### Finding the thickness of a film with (11-20) faces that sets the mean nearest-neighbour distance of NaS (P6_3/mmc)

We ask at which thickness of a film with (11-20) faces the mean nearest-neighbour distance of NaS (P6_3/mmc) reaches 2.469 Å, within 0.002 Å. PBE calculations in VASP 6.6.1 answer this. Calculations are available only at 4.5, 6.8, 9 and 11.3 Å.

The search begins at 6.8 Å, with a result of 2.460 Å. This is too low. One run does not show which way to go. A second run at 4.5 Å gives 2.440 Å. The last step went the wrong way. The next run, at 11.3 Å, lies on the other side. It gives 2.484 Å. Runs at 6.8 Å and 11.3 Å bracket the target. We try 9 Å, between them, and obtain 2.470 Å. The target is reached within the tolerance. In total, four runs were made.

The table below lists all runs in the order in which they were made.

| thickness (Å) | mean nearest-neighbour distance (Å) |
|---|---|
| 6.8 | 2.460 |
| 4.5 | 2.440 |
| 11.3 | 2.484 |
| 9 | 2.470 |